### Target ionisation energy for InSb (zinc blende): a search over thickness of a film with (110) faces

Using TPSS in VASP, I look for the thickness of a film with (110) faces at which InSb (zinc blende) reaches an ionisation energy of 4.80 eV, within 0.01 eV. Before these calculations, all structures were relaxed with r2SCAN. Available settings: 4.7, 7, 9.4 and 11.7 Å. Calculations at other settings are not possible.

Run one, at 11.7 Å: 4.53 eV. My first run used the setting at one end of the range, and its result came out too low. That leaves only settings on one side, so I ran 7 Å next, which gives 4.60 eV.

The value moved the right way but stopped short, so I try 4.7 Å, further along. It gives 4.80 eV. It matches the target of 4.80 eV within the tolerance. Search complete.